Using VASP with SG4, we search for the biaxial strain in the (0001) plane that brings the density of LaAlO3 (R-3c) to 7.094 g/cm³ within 0.020 g/cm³. The accessible settings are restricted to -4.5, -3, -1.5 and 0 %.

The first run, at 0 %, gives 6.609 g/cm³. The result so far is too low. Given that stretching a crystal usually lowers its density, -3 % is run next and yields 6.918 g/cm³. The last two results, joined by a straight line, meet the target near -4.7 %. At -4.5 %, the closest available setting, the value is 7.080 g/cm³. This is within tolerance, and the search ends.

The complete sequence of runs is given in the following table.

```
strain (%),density (g/cm³)
0,6.609
-3,6.918
-4.5,7.080
```